This section asks which of 10 single layers reaches an effective hole mass of 0.277 mₑ, to within 0.030 mₑ. Candidates are calculated one by one with PBE in VASP 6.6.1. Earlier calculations provide the band gap of the candidates. The following table summarises them.

```json
[
  {"candidate": "HfPtSe3S", "band gap (eV)": 0.56},
  {"candidate": "InSbSe3", "band gap (eV)": 0.70},
  {"candidate": "Hf4Se5S3", "band gap (eV)": 0.71},
  {"candidate": "Zr2TeSe3", "band gap (eV)": 0.31},
  {"candidate": "YInSe2Cl2", "band gap (eV)": 2.44},
  {"candidate": "W2Se3O", "band gap (eV)": 1.32},
  {"candidate": "PdPtTe2Se2", "band gap (eV)": 1.25},
  {"candidate": "ZrHf3S8", "band gap (eV)": 1.24},
  {"candidate": "GeI2", "band gap (eV)": 2.10},
  {"candidate": "LiGaBr4", "band gap (eV)": 2.12}
]
```

Among single layers, a larger band gap mostly goes with a larger effective hole mass, as earlier results show. The search uses this to choose the next candidate.

The search starts with PdPtTe2Se2, which gives 0.752 mₑ.

Since the result lies above the target, a crystal with a smaller band gap is taken next: Hf4Se5S3, at 0.71 eV, which gives 0.198 mₑ.

Since the result is too low, ZrHf3S8 is chosen next for its larger band gap of 1.24 eV. It yields 0.260 mₑ.

The target is reached with ZrHf3S8, which gives 0.260 mₑ, after three runs.